Using Stillinger-Weber in LAMMPS 22 Jul 2025, we search for the biaxial strain in the (0001) plane at which the maximum zone-centre phonon frequency without LO shift of Zn2HgTe2Se (P3m1) equals 313.58 cm⁻¹ within 0.70 cm⁻¹. Runs are possible only at -3.6, -2.4, -1.2 and 0 %.

The first result, at 0 %, is 303.63 cm⁻¹. Since the first run, at an extreme setting, came out too low, settings on only one side are left. Next: −2.4 %, giving 313.97 cm⁻¹. This is within tolerance of the target, so the search ends. Exactly 313.58 cm⁻¹ would follow at about −2.31 %, interpolating between the runs.